# Determination of the biaxial strain in the (100) plane at which NiPtSiGe (P2_1) reaches a specified volume per atom

The question addressed here is what biaxial strain in the (100) plane gives NiPtSiGe (P2_1) a volume per atom of 14.15 Å³, within 0.02 Å³. It is answered by a sequence of PBEsol calculations in VASP. Calculations are available only at the following settings: 0, +1, +2 and +3 %.

At 0 %, the initial calculation yields 13.82 Å³. So far the result is too low. It is known that stretching a crystal usually gives it more volume. The search therefore moves to +2 %, which yields 14.02 Å³.

Linear estimation from the two latest results suggests a setting of about +3.3 %. The nearest one available, +3 %, returns 14.14 Å³. This value meets the target of 14.15 Å³ within the tolerance, which concludes the search.